Goal: among 14 crystals that contain vanadium, a crystal with a mean nearest-neighbour distance of 2.0086 Å (within 0.0300 Å). Each candidate was run singly with SevenNet-0 in SevenNet 0.13.0.

Known beforehand, the mean atomic mass of each candidate is listed below.

| candidate | mean atomic mass (u) |
|---|---|
| Zr2VCN2 (P-3m1) | 46 |
| ZrTaNbVC4 (R3m) | 58 |
| VCrO4 (Cmcm) | 28 |
| HfVO4 (I4_1md) | 49 |
| TaNb2VN4 (P4/mmm) | 59 |
| Lu2NbVO8 (I-4) | 52 |
| ScNb2VB4 (Amm2) | 41 |
| Ta2NbVO8 (Cmm2) | 53 |
| NbV2Pt (Ama2) | 97 |
| VMo2N3 (P-6m2) | 47 |
| YVO3 (P6_3/mmc) | 38 |
| HfVGe2 (P4/mmm) | 94 |
| TaVW2 (Pmmm) | 150 |
| Ca2VCoO6 (P4/mmm) | 29 |

Among crystals that contain vanadium, a higher mean atomic mass had mostly gone with a larger mean nearest-neighbour distance in earlier results. The search was steered by this.

Started with ScNb2VB4, which gave 2.0994 Å. Result too high. Moved to a lower mean atomic mass with Ca2VCoO6 (29 u): 2.0131 Å. That matched the target of 2.0086 Å within the tolerance, and the search among crystals stopped here.